On the choice of share of As replaced by P that gives AlAs (zinc blende) a desired lattice parameter a

The question here is at which share of As replaced by P the lattice parameter a of AlAs (zinc blende) reaches 5.67 Å, within 0.01 Å, and calculations with rev-vdW-DF2 in CP2K 2026.2 are used to answer it. The calculations, however, can be carried out only at the settings 0, 25, 50, 75 and 100 %, and the answer must therefore be sought among these values.

The first run, at 100 %, gives 5.50 Å. Since the first run used a boundary setting and fell short of the target, there was no choice about the direction in which to proceed. The following run, with 50 %, gave 5.61 Å.

Taking the last two results as lying on a straight line gives an estimate of about 23 % for the target. The closest setting available is 25 %, where the calculation gives 5.67 Å. The value is within the tolerance, so the search stops at this point.